### Which of the crystals that contain tungsten has the wanted volume per atom

The question was which of 10 crystals that contain tungsten had a volume per atom of 22.9 Å³, within 0.3 Å³. We calculated the volume per atom one candidate at a time, with PBE in the unnamed code.

Each candidate came with a known mean atomic mass, shown below.

```
candidate        mean atomic mass (u)
Zr3W (Fm-3m)                    114.4
AlW (R-3m)                      105.4
WS2 (P6/mmm)                     82.7
SrTlW (P4/mmm)                  158.6
WSi4 (Im-3m)                     59.2
Ti2WN3 (P-3m1)                   53.6
WPb (rock salt)                 195.5
Cu4W (P6/mmm)                    87.6
WTe (WC type)                   155.7
Ag3WS4 (Pm-3m)                   79.5
```

Earlier results for crystals that contain tungsten showed a pattern. Those with a higher mean atomic mass mostly had a larger volume per atom. This guided the choice.

A first calculation on WS2 gave a volume per atom of 16.2 Å³. The result was below the target. We chose Zr3W, whose mean atomic mass was higher at 114.4 u. It gave 20.5 Å³. Too low. The next candidate needed a higher mean atomic mass. WTe had 155.7 u and gave 19.7 Å³. WTe moved the result away from the target, contrary to the rule. Other things besides mean atomic mass mattered. The search went on. To bring the value up, the next candidate needs a higher mean atomic mass. That is WPb, with 195.5 u, which gives 22.8 Å³. That result lay within the tolerance. This was the crystal looked for, found after four runs.